## Finding the pressure at which Al3B5N8 (Pmm2) reaches a target density

At which pressure does the density of Al3B5N8 (Pmm2) come to 2.736 g/cm³, within 0.020 g/cm³? This was determined from rev-vdW-DF2 calculations in VASP. Only the settings 0, 2, 4 and 8 GPa are accessible in the present set of runs.

Starting from 0 GPa, we obtain 2.389 g/cm³. At this stage the result was too low. It is known that pressure raises the density, so 4 GPa was chosen next, giving 2.607 g/cm³. From a straight line through the two most recent points, the target lies at roughly 6.4 GPa. At 8 GPa, the closest setting available, we obtain 2.750 g/cm³. No further settings were tried, as this value falls within the tolerance. The search thus required three runs.

For completeness, the table below gives every run described above in chronological order.

```
pressure (GPa)  density (g/cm³)
0                         2.389
4                         2.607
8                         2.750
```